The density of AlInO3 (R3c) should come to 5.90 g/cm³, within 0.01 g/cm³. The question is which biaxial strain in the (10-10) plane achieves this, and PBE calculations in VASP 6.6.1 settle it. Runs were possible at a fixed set of values, namely -0.5, 0, +0.5 and +1 %.

The first run, at 0 %, gives 5.98 g/cm³.

So far the value is too high. Physics tells us that stretching a crystal usually lowers its density. That points the search toward +0.5 %. The run there gives 5.94 g/cm³.

By a linear estimate, the target lies near +1.00 %. The next run uses the closest setting, +1 %. It returns 5.90 g/cm³.

This result is close enough to the target of 5.90 g/cm³. The search is over after three runs.